The question was at which thickness of a film with (100) faces the ionisation energy of Li2HfO3 (C2/m) would be 6.263 eV, with a tolerance of 0.002 eV. It was answered by runs with LDA in VASP. Only the settings 4.7, 9.3, 14 and 18.7 Å were open to calculation.

Starting at 9.3 Å, the calculation returned 6.255 eV. The result fell short of the target, but one run alone did not indicate the direction. A second run at 18.7 Å gave 6.263 eV. With 6.263 eV at 18.7 Å, the target of 6.263 eV was met after two runs.